In this example we had 12 crystals of space group R3 and wanted to find one with a Debye temperature of 549.6 K, within 10.0 K. We calculated the Debye temperature with SevenNet-0 in SevenNet 0.13.0, one candidate at a time.

The mean atomic mass of each candidate was known beforehand and is listed below.

| candidate | mean atomic mass (u) |
|---|---|
| ZnCdSiGeO6 | 37 |
| ScGa3O6 | 35 |
| AlInGeSnO6 | 43 |
| Y2AlInO6 | 42 |
| Li2TaPO6 | 32 |
| AlGa3O6 | 33 |
| Zr3Ge3N8 | 43 |
| MgZnSiGeO6 | 29 |
| HfCd2SnO6 | 62 |
| TaMnMoP3 | 71 |
| Hf2FeNiO6 | 57 |
| AlInO3 | 38 |

Among crystals of space group R3, a higher mean atomic mass had mostly gone together with a lower Debye temperature in earlier results. This pattern helped us decide which candidate to try.

The search started with ZnCdSiGeO6. The calculation gave 419.5 K. The result was below the target. We therefore picked MgZnSiGeO6, with a lower mean atomic mass of 29 u, and got 597.9 K. A straight line through the last two results gave about 31 u for the mean atomic mass we needed. The closest candidate still available was Li2TaPO6, at 32 u, and it gave 685.5 K. Here the rule of thumb failed: the result for Li2TaPO6 was further from the target than before. Other things besides the mean atomic mass played a part, so we went on. We were above the target. Following the rule of thumb, we tried ScGa3O6, whose mean atomic mass of 35 u is higher. The result was 552.2 K. This crystal met the target of 549.6 K within the tolerance, so we stopped.